Which biaxial strain in the (0001) plane brings the density of MgZnO2 (R3m) to 4.22 g/cm³, within 0.01 g/cm³? PET-MAD-S 1.6 calculations in UPET give the answer. Calculations can be done at -2, -1, 0, +1 and +2 % and at no other settings.

The first run, at +2 %, gives 4.17 g/cm³.

The value so far is too low. Since stretching a crystal usually lowers its density, the next run uses +1 %, which gives 4.22 g/cm³.

The result is within tolerance, which ends the search after two runs.